The task is to find, among 12 crystals of two elements, one with a density of 9.530 g/cm³ to within 0.100 g/cm³. I run MACE-MPA-0 in MACE for one candidate after another. I start from the known mean atomic mass of the candidates, listed here.

```
candidate           mean atomic mass (u)
HgF2 (fluorite)                    79.53
Al3Ir (Pmm2)                       68.29
Ni3Si (Cu3Au type)                 51.04
Fe2Co3 (I4/mmm)                    57.70
Cd3As2 (Ia-3)                      97.41
IrMo3 (Pm-3n)                     120.02
AlCu3 (Fm-3m)                      54.41
NbO2 (Pbca)                        41.63
HfBe5 (P6/mmm)                     37.26
Cd7Sn (P4/mmm)                    113.20
Cu2Ag3 (P4/nmm)                    90.14
CrP (WC type)                      41.48
```

In earlier results for crystals of two elements, the density was mostly higher when the mean atomic mass was higher. This guides the search. I start with NbO2, which gives 6.112 g/cm³. Too low, so I move to a higher mean atomic mass and pick Cu2Ag3 (90.14 u). The result is 9.558 g/cm³. This crystal meets the target, and I end the search.